### Band gap of Sn (diamond) versus thickness of a hydrogen-capped film with (110) faces: search for a target value

We search for the thickness of a hydrogen-capped film with (110) faces that brings the band gap of Sn (diamond) to 0.167 eV, within 0.070 eV, using r2SCAN calculations in VASP 6.6.1. The calculations use structures relaxed with PBE. Only the settings 4.7, 9.4, 14.1 and 18.8 Å are accessible to the calculations.

A first run at 18.8 Å gives 0.000 eV. With the value of the first run too low at the extreme setting, the search can proceed in one direction only. It continues with 9.4 Å, giving 0.591 eV.

The results at 9.4 Å and 18.8 Å bracket the target. A run at 14.1 Å, between them, gives 0.175 eV. The result meets the target of 0.167 eV within tolerance, so the search stops here, after three runs.